The aim is to find the strain along the line at right angles to a shortest lattice vector under uniaxial stress at which Al4TeSe2S (single layer) has a mean nearest-neighbour distance of 2.4220 Å, within 0.0008 Å. The mean nearest-neighbour distance is calculated with PET-OMAD-S+D3(BJ) in UPET. The available settings are restricted to 0, +1, +2 and +4 %.

The first run, at 0 %, gives 2.4198 Å. +2 % is chosen next because the value so far is too low and stretching a crystal usually moves its atoms apart. It gives 2.4270 Å. By a linear estimate through the last two points, the target lies at about +0.6 %. The next run uses +1 % and yields 2.4224 Å. This meets the target of 2.4220 Å within the tolerance, and the search is complete after three runs.